There are 11 films with (11-20) faces that contain antimony to choose from. We want one whose electron affinity is 4.610 eV, within 0.030 eV, and we calculate one candidate at a time with PBEsol in GPAW 26.7.0. Earlier calculations give the band gap of each candidate. The table below lists these values.

| candidate | crystal structure | film | band gap (eV) |
|---|---|---|---|
| InAlSb2(11-20) | R3m | 4.5 Å | 1.227 |
| GaSb(11-20) | wurtzite | 12.9 Å | 0.685 |
| GaInSbP(11-20) | R3m | 8.4 Å | 0.880 |
| In2SbAs(11-20) | P3m1 | 8.9 Å | 0.973 |
| Ca2SbCl(11-20) | P3m1 | 4.6 Å | 1.433 |
| Ga3Sb2As(11-20) | P3m1 | 8.5 Å | 0.680 |
| AlGaInSb3(11-20) | P3m1 | 8.9 Å | 0.692 |
| AlIn2Sb2N(11-20) | P3m1 | 4.1 Å | 1.526 |
| Al2SbP(11-20) | P3m1 | 10.2 Å | 0.900 |
| AlBSbAs(11-20) | P3m1 | 3.8 Å | 0.722 |
| GaAlSb2(11-20) | P3m1 | 6.5 Å | 0.405 |

A trend from earlier results guides the choice. Among films with (11-20) faces that contain antimony, those whose band gap is larger mostly have an electron affinity that is smaller.

The search opens with Al2SbP(11-20), whose electron affinity turns out to be 4.078 eV. Too low. To bring the value up, we move to a smaller band gap. The next candidate is GaAlSb2(11-20) with 0.405 eV, and it gives 4.605 eV. This crystal meets the target of 4.610 eV. The search took two runs.